At what pressure does the mean nearest-neighbour distance of GeSnPb4 (P3m1) reach 2.8365 Å within 0.0020 Å? Runs with r2SCAN in the unnamed plane-wave code settle this. Calculations are available only at 0, 0.5, 1 and 1.5 GPa, so the answer must be chosen from these settings.

Starting at 0 GPa gives 2.8481 Å.

It is known that pressure usually brings the atoms closer together. The present value is too high, so the search moves to 0.5 GPa and obtains 2.8358 Å.

This meets the target of 2.8365 Å within the tolerance, and no further runs are needed.

Interpolating between the calculated settings, 2.8365 Å itself corresponds to roughly 0.472 GPa.